Lattice parameter c of ZrHfO4 (P-4m2) as a function of pressure

PBEsol calculations in VASP locate the pressure that gives ZrHfO4 (P-4m2) a lattice parameter c of 5.134 Å, within 0.006 Å. The setup permits calculations at 0, 2.5, 5 and 10 GPa and at no other settings.

We start at 0 GPa and obtain 5.154 Å. The current result is too high, and pressure usually shortens the lattice parameters. The search therefore tries 5 GPa next and obtains 5.096 Å. A straight line through the last two runs reaches the target at about 1.7 GPa. The nearest available setting is 2.5 GPa, which gives 5.123 Å. No setting meets the tolerance. The target of 5.134 Å lies between the results for the neighbouring settings 0 GPa and 2.5 GPa, but neither result comes close enough. The nearer one is 2.5 GPa, with 5.123 Å, and a straight line between the two results reaches the target at about 1.6 GPa.